To find a crystal with a band gap of 1.414 eV (tolerance 0.300 eV) among 12 crystals of three elements, we calculated candidates individually with evGW0@r2SCAN in VASP. All calculations were performed on structures relaxed beforehand with r2SCAN.

For every candidate, the mean atomic mass is available beforehand, as listed below.

```json
[
  {"candidate": "PNO", "structure": "Cc", "mean atomic mass (u)": 20.3},
  {"candidate": "BeGeAs2", "structure": "I-42d", "mean atomic mass (u)": 57.9},
  {"candidate": "Li2ZrF6", "structure": "P-31m", "mean atomic mass (u)": 24.3},
  {"candidate": "MgHfN2", "structure": "P3m1", "mean atomic mass (u)": 57.7},
  {"candidate": "Ga2AsP", "structure": "Cm", "mean atomic mass (u)": 61.3},
  {"candidate": "ScTaO4", "structure": "C2/c", "mean atomic mass (u)": 48.3},
  {"candidate": "Ag3PSe4", "structure": "Pmn2_1", "mean atomic mass (u)": 83.8},
  {"candidate": "Al2TeSe4", "structure": "I4/m", "mean atomic mass (u)": 71.1},
  {"candidate": "Mg4TeSe3", "structure": "Pm-3m", "mean atomic mass (u)": 57.7},
  {"candidate": "LiScO2", "structure": "I4_1/amd", "mean atomic mass (u)": 21.0},
  {"candidate": "AgGaS2", "structure": "R-3m", "mean atomic mass (u)": 60.4},
  {"candidate": "AlGa3O6", "structure": "R3", "mean atomic mass (u)": 33.2}
]
```

Among crystals of three elements, a higher mean atomic mass has mostly gone with a smaller band gap in earlier results. The search was guided by this relation.

Starting with Ga2AsP, we obtain a band gap of 2.128 eV. Being too high, the value calls for a higher mean atomic mass. For Al2TeSe4, with 71.1 u, the result is 2.701 eV. Against the expected trend, Al2TeSe4 moved the result further from the target. Since the mean atomic mass does not account for everything, we continued. Next, Ag3PSe4 was chosen for its higher mean atomic mass of 83.8 u, since the previous value was too high. It yields 1.352 eV. This crystal is therefore the one sought, and the search ended after three runs.